We have 12 films that contain silicon and want one with an ionisation energy of 5.87 eV, allowing 0.10 eV. Calculations with PBE0@PBE in GPAW 26.7.0 are made for one candidate at a time. Before these calculations, the structures were relaxed with a different method, PBE. We start from values of band gap that were already calculated for every candidate:

| candidate | crystal structure | film | band gap (eV) |
|---|---|---|---|
| SiGe(110) | zinc blende | 4.0 Å, H-capped | 3.610 |
| SiSnC2(11-20) | P6_3mc | 6.7 Å | 1.866 |
| Si3N4(0001) | P6_3/m | 5.9 Å | 4.378 |
| SiC3(11-20) | R3m | 5.7 Å | 1.915 |
| SiC(110) | zinc blende | 4.7 Å, H-capped | 4.405 |
| Si3Ge(11-20) | P3m1 | 3.9 Å, H-capped | 4.315 |
| SiGe5(100) | Imm2 | 8.1 Å, H-capped | 2.367 |
| Si2CN4(100) | Aea2 | 8.3 Å | 5.761 |
| Si5Se2O8(0001) | – | 9 Å, Se at the surface | 4.295 |
| MgSiN2(100) | Pna2_1 | 5.3 Å | 4.225 |
| LaNbSi2O8(100) | I-4m2 | 10.4 Å | 4.997 |
| SiGeO4(110) | C222_1 | 15.2 Å | 6.589 |

A useful guide comes from earlier results for films that contain silicon. Those with a larger band gap mostly have a higher ionisation energy, so we pick candidates with this in mind. The first candidate is Si2CN4(100), and its ionisation energy comes out as 7.77 eV. Too high, then, and so the next candidate should have a smaller band gap. We take SiGe(110) (3.610 eV) and find 5.82 eV. This is the crystal we were looking for, and the search ends here after two runs.